To find the pressure giving InSi (I-4m2) a lattice parameter c of 2.9610 Å (tolerance 0.0030 Å), a series of PET-OMat-S calculations was carried out in UPET 0.3.1. Calculations are available only at 0, 0.5, 1, 1.5 and 2 GPa.

Starting at 1.5 GPa, the result is 2.9504 Å. At this stage the result is too low. It is known that pressure usually shortens the lattice parameters, so the search moved to 0.5 GPa, which gave 2.9773 Å. A straight line through the last two runs reaches the target at about 1.11 GPa. The nearest available setting is 1 GPa, which gives 2.9622 Å. This lies within the tolerance, so the search ends here.